Question: which of these 12 crystals that contain hafnium reaches a formation energy of -2.16 eV/atom, within 0.10 eV/atom? I answer it by calculating candidates one by one with r2SCAN in the unnamed code. I start from the mean nearest-neighbour distances found in earlier calculations, listed here for each candidate.

```
candidate	structure	mean nearest-neighbour distance (Å)
ZrHfNb2N4	I-4m2	2.2287
HfTiSi	P4/nmm	2.6915
Sr2HfSnO6	C2/m	2.1510
HfSi2	Cmcm	2.5543
ZrHf2SnO8	R3m	2.1882
HfAgS2	R3m	2.6178
Ba3ZrHf2O9	P4/mmm	2.2633
Hf3CN2	Cmcm	2.2641
ZrHfZn2O6	P4/mmm	2.1856
Hf2NbO6	P-3m1	2.1722
ZrHf2Si4SnO16	Immm	1.8400
Hf5WMo2N8	Pm	2.2102
```

Earlier results for crystals that contain hafnium show that those with a larger mean nearest-neighbour distance mostly have a higher formation energy. I use this to choose the next candidate.

I begin with Hf5WMo2N8 and get a formation energy of -1.25 eV/atom. The value is too high, so the next candidate is Sr2HfSnO6, with a smaller mean nearest-neighbour distance of 2.1510 Å. It yields -3.08 eV/atom. Linear estimate: a mean nearest-neighbour distance of about 2.1808 Å. Among the remaining crystals ZrHfZn2O6 is closest, with 2.1856 Å, and I find -2.10 eV/atom. That matches the target of -2.16 eV/atom within the tolerance, so I stop here.